For Ba3ZrTi2O9 (P4mm), the pressure is varied until the lattice parameter c comes to 11.9925 Å, within 0.0200 Å. The calculations use PBEsol in VASP. The available settings are 0, 5, 10 and 15 GPa, and runs at any other setting are not possible.

Starting at 15 GPa gives 11.7889 Å. Pressure usually shortens the lattice parameters. With the value too low, 10 GPa is the next setting, and it yields 11.8749 Å. A linear estimate from the last two runs puts the target near 3.2 GPa. The next run is at 5 GPa, the closest setting available, and gives 11.9785 Å. This is within the tolerance, and the search ends after three runs.